# Locating the biaxial strain in the (0001) plane at which YAl3 (P6_3/mmc) attains a given minimum optical phonon frequency

For YAl3 (P6_3/mmc), the question is which biaxial strain in the (0001) plane brings the minimum optical phonon frequency to 133.34 cm⁻¹, within 0.70 cm⁻¹. This is answered by calculations with PBEsol in GPAW. Runs are limited to -3.6, -2.4, -1.2 and 0 %, and no intermediate settings are available.

The initial calculation at −2.4 % yields 135.60 cm⁻¹. The value exceeds the target. Since one run alone does not indicate the direction, we try 0 % next and obtain 127.53 cm⁻¹. A linear estimate from the last two results places the target near −1.7 %. We therefore run at −1.2 %, the closest available setting, and obtain 131.96 cm⁻¹. The settings −2.4 % and −1.2 % are neighbours, and their results bracket the target of 133.34 cm⁻¹. Neither result is within the tolerance, so no setting satisfies the search. The best available is −1.2 %, which gives 131.96 cm⁻¹, while a linear estimate places the target at about −1.7 %.